Which of 10 crystals that contain ruthenium has a longitudinal speed of sound of 5.70 km/s, within 0.03 km/s? Runs with PET-OMat-S in UPET 0.3.1 test one candidate at a time. For every candidate, the mean atomic mass is known in advance. It is listed below.

| candidate | structure | mean atomic mass (u) |
|---|---|---|
| Al4Co2AgRu | I4/mmm | 54.3 |
| CoRhRu | Imm2 | 87.6 |
| PdRuSi2 | P2_1 | 65.9 |
| Ni3Ru | Cu3Au type | 69.3 |
| PdRuSi | P-62m | 78.5 |
| CoIrRuSi6 | Imm2 | 57.9 |
| AlGaIrRu | P4mm | 97.5 |
| Co4Ru2WMo | Amm2 | 89.7 |
| Ni2PtRuSi2Ge2 | P1 | 76.9 |
| NiIrRu2 | Pmm2 | 113.3 |

Earlier data on crystals that contain ruthenium: mean atomic mass and longitudinal speed of sound mostly move in opposite directions. So a higher mean atomic mass points to a lower longitudinal speed of sound. This guides the selection. Start with Ni2PtRuSi2Ge2. The run gives 5.15 km/s. Too low. So the next candidate has a lower mean atomic mass. This is Al4Co2AgRu, at 54.3 u. Result: 6.24 km/s. A straight line through the last two results puts the target at a mean atomic mass of about 65.5 u. Closest among those left is PdRuSi2 (65.9 u), which gives 6.04 km/s. This is too high. The next choice is Ni3Ru, whose mean atomic mass is higher, at 69.3 u. It gives 5.71 km/s. It matches 5.70 km/s within the tolerance. The search ends with this crystal.